Dependence of the volume per atom of Ca2RuO4 (Cmce) on biaxial strain in the (001) plane

This search determines the biaxial strain in the (001) plane that brings the volume per atom of Ca2RuO4 (Cmce) to 12.57 Å³ (tolerance 0.02 Å³). Each run is a PET-OMat-S calculation in UPET. Runs are available only at -2, -1, 0, +1 and +2 %.

We begin at 0 % and obtain 12.68 Å³. Because stretching a crystal usually gives it more volume, a value that is too high calls for a move toward -1 %. That run gives 12.58 Å³. The search is complete after two runs, since this value is within the tolerance.